**Target elastic constant C33 among crystals of space group P31m**

The aim is to find a crystal among 11 crystals of space group P31m whose elastic constant C33 is 133 GPa, accurate to 8 GPa. Candidates are run one at a time with MACE-MPA-0 in MACE. Earlier calculations give the following mean nearest-neighbour distances for the candidates.

| candidate | mean nearest-neighbour distance (Å) |
|---|---|
| Ga3B2SbAs3N3 | 1.9308 |
| Mg3Si2GeN6 | 1.8135 |
| Zr5Mn5Si6 | 2.5318 |
| ScGa3In2N6 | 2.0072 |
| Al3Ga2InAs6 | 2.4983 |
| Al3Ga2InP6 | 2.3989 |
| Al5GaN6 | 1.9084 |
| Cd2BiTe6N | 2.6207 |
| Zn5CuO6 | 1.9983 |
| NbAlN | 2.0580 |
| Na2SO | 2.0495 |

In earlier work on crystals of space group P31m, the elastic constant C33 has generally been lower where the mean nearest-neighbour distance is larger, so we pick candidates with that in mind.

The search begins with Al5GaN6, giving 319 GPa. This is above the target, so we move to a crystal with a larger mean nearest-neighbour distance, namely Al3Ga2InAs6 (2.4983 Å), which gives 134 GPa. This crystal is the one sought, which ends the search after two runs.